### The share of Ti replaced by Nb needed for a target lattice parameter c in HfTi3O8 (C222)

Goal: find the share of Ti replaced by Nb that brings the lattice parameter c of HfTi3O8 (C222) to 5.4473 Å, give or take 0.0100 Å. Method: PBE, code: VASP 6.6.1. Runs are possible only at 0, 33.3, 66.7 and 100 %.

Starting point: 66.7 %, which gives 5.6049 Å. That is too high, and a single run does not tell us which way to go, so we make a second run at 0 %. It gives 5.4460 Å. The run at 0 % gives 5.4460 Å, within tolerance. We needed two runs to get there.